Adjusting biaxial strain in the (0001) plane to reach a target density in HfN (NiAs type)

For HfN (NiAs type), the biaxial strain in the (0001) plane is varied until the density comes to 13.73 g/cm³ within 0.02 g/cm³, with each run calculated by PBE in Quantum ESPRESSO. Runs are possible only at the following settings: -1, -0.5, 0, +0.5 and +1 %.

The search begins at 0 %, which gives 13.61 g/cm³. The value so far is too low. Because stretching a crystal usually lowers its density, the next run uses −0.5 %, which gives 13.72 g/cm³. The search is complete after two runs, since the value meets the tolerance.